### Which of the crystals of three elements has the Debye temperature we want

You wanted to know which of the 11 crystals of three elements has a Debye temperature of 456 K, within 10 K. Since the Debye temperature has to be calculated for one candidate at a time, I ran them one after another with AM05 in Quantum ESPRESSO. Each candidate's mean nearest-neighbour distance was already available from earlier calculations, and the table below lists them.

| candidate | structure | mean nearest-neighbour distance (Å) |
|---|---|---|
| TiCO4 | F-43m | 1.448 |
| BaGeO3 | Amm2 | 1.965 |
| MgCdSe2 | P-4m2 | 2.598 |
| MgCdTe2 | P-4m2 | 2.807 |
| CaLiP | P-62m | 2.743 |
| VFeBi | half-Heusler | 2.532 |
| LuYO3 | P3m1 | 2.216 |
| CsGeBr3 | cubic perovskite | 2.989 |
| Li2AlPt | F-43m | 2.595 |
| VFeP | half-Heusler | 2.282 |
| CsGeI3 | cubic perovskite | 3.193 |

For crystals of three elements, earlier results show the mean nearest-neighbour distance and Debye temperature mostly move in opposite directions: where the mean nearest-neighbour distance is larger, the Debye temperature is mostly lower. That guided the choice. For VFeP, the first one I calculated, the result was 636 K. That is too high, so next I took a crystal with a larger mean nearest-neighbour distance: MgCdTe2, whose mean nearest-neighbour distance is 2.807 Å. It gave 172 K. The last two results, joined by a straight line, point to a mean nearest-neighbour distance of about 2.486 Å. Among the remaining crystals VFeBi is closest, with 2.532 Å, and it gave 223 K. No match turned up. Based on the rule behind the search and on what we have so far, the mean nearest-neighbour distance of the crystal we are after ought to lie between 2.282 Å and 2.532 Å. The untried candidates all fall outside that range, so the search stops here, with VFeP at 636 K as the closest result.